## Identifying a crystal with a given band gap among films that contain aluminium

To determine which of 9 films that contain aluminium has a band gap of 1.25 eV (tolerance 0.05 eV), successive PBE calculations were performed in GPAW, one candidate at a time.

Values of mean nearest-neighbour distance for each candidate, taken from earlier calculations, are listed below.

| candidate | crystal structure | film | mean nearest-neighbour distance (Å) |
|---|---|---|---|
| TiAl3Ga(001) | – | 10 Å, Ga at the surface | 2.71 |
| Al4GaAs5(100) | Imm2 | 4.1 Å | 2.42 |
| AlGaAu(110) | half-Heusler | 4.3 Å | 2.65 |
| CaAlSi(11-20) | – | 10 Å, Ca at the surface | 2.70 |
| AlInAs2(11-20) | R3m | 6.3 Å | 2.52 |
| Al3Ag(010) | C2/m | 5.9 Å | 2.73 |
| CaMgAl4Si4(11-20) | – | 8 Å, Mg at the surface | 2.57 |
| ScAlN2(100) | C2/m | 13.1 Å | 2.09 |
| AlGa2As3(001) | – | 8 Å, Ga at the surface | 2.64 |

The selection relied on a trend seen in earlier results for films that contain aluminium, in which a larger mean nearest-neighbour distance usually accompanies a smaller band gap. The search started with CaAlSi(11-20), yielding 0.00 eV. With the result below the target, the search moved to Al4GaAs5(100), whose mean nearest-neighbour distance is smaller at 2.42 Å, and obtained 1.91 eV. A linear estimate based on the two latest results puts the target near a mean nearest-neighbour distance of 2.52 Å. The nearest remaining candidate is AlInAs2(11-20), with 2.52 Å, which yielded 0.48 eV. The search was therefore concluded without a match. The results, taken together with the guiding rule, place the mean nearest-neighbour distance of the sought crystal between 2.42 Å and 2.52 Å, whereas no remaining candidate lies in that interval. Of the crystals examined, Al4GaAs5(100) came nearest, with 1.91 eV.